Find one of 10 crystals of space group C2 whose band gap is 5.60 eV, within 0.20 eV. You compute the candidates one after another using PBE+D3(BJ) in VASP 6.6.1. Before these calculations, another method, PBEsol, relaxed the structures. For each candidate you already know the mean atomic mass, as listed here.

| candidate | mean atomic mass (u) |
|---|---|
| Al4N3F3 | 20.7 |
| Al3InHg2Te8 | 115.6 |
| AlIn3Hg2Te8 | 128.1 |
| Sn9Pb | 127.6 |
| SiGeO4 | 27.5 |
| GeSnSe2S2 | 68.9 |
| Si3Ge3N8 | 29.6 |
| SiO2 | 20.0 |
| Si3GeO8 | 23.7 |
| CdHg2Te3 | 149.4 |

The choice follows a trend from earlier results for crystals of space group C2. Where the mean atomic mass is higher, the band gap is mostly smaller. For CdHg2Te3, the first candidate, you obtain 0.47 eV. Since the value falls short of the target, Al4N3F3 comes next, with a lower mean atomic mass of 20.7 u. It gives 3.03 eV. The result lies below the target. You move to a lower mean atomic mass and pick SiO2 (20.0 u), which yields 5.73 eV. The value is close enough to 5.60 eV, so this crystal is the answer.